## Dependence of the in-plane stress of Pt2Bi (P4/nmm) on biaxial strain in the (100) plane

At what biaxial strain in the (100) plane does Pt2Bi (P4/nmm) have an in-plane stress of -0.23 GPa, within 0.04 GPa? Calculations with PBE in VASP answer this. Runs exist for -1, -0.5, +0.5 and +1 % only.

The first run, at +1 %, gives 0.40 GPa. So far the result is too high, and more stretching needs more tensile stress. The search therefore moves to -0.5 %, which gives -0.23 GPa. With that, the result lies within the tolerance, and the search stops after two runs.